Out of 12 crystals that contain gallium, we want the one with a band gap of 0.78 eV, within 0.10 eV. Calculations use HSE06 in VASP and treat one candidate at a time. The crystal structures had been relaxed with LDA before these calculations.

For each candidate we already have the mean atomic mass, which is shown here.

| candidate | structure | mean atomic mass (u) |
|---|---|---|
| Ga6Sb2As3P | Pmm2 | 76.47 |
| Ga3SbP2 | P3m1 | 65.48 |
| Sc5GaN6 | P-62m | 31.55 |
| Ga2PN | P-4m2 | 46.11 |
| Al3GaSb4 | P-4m2 | 79.71 |
| GaInS3 | R3c | 56.14 |
| GaN | zinc blende | 41.87 |
| ScGa2InO6 | P-3m1 | 39.52 |
| Al2Ga3BSb5As | Cm | 79.81 |
| Ga4SbP3 | Amm2 | 61.70 |
| Ga3In2BSb6 | P3m1 | 98.35 |
| Ga3B3Sb5As | Cm | 77.11 |

Previous results for crystals that contain gallium indicate that the band gap is mostly smaller when the mean atomic mass is higher. That helps us choose among the candidates.

Our first candidate, ScGa2InO6, gives 4.03 eV.

The value exceeds the target. Next is Ga3In2BSb6, with a higher mean atomic mass, namely 98.35 u. The calculation gives 0.00 eV.

The linear estimate through the last two points is a mean atomic mass of about 86.96 u. We calculate Al2Ga3BSb5As, whose mean atomic mass of 79.81 u is closest, and get 0.83 eV.

This is the crystal that meets the target of 0.78 eV, so the search is complete.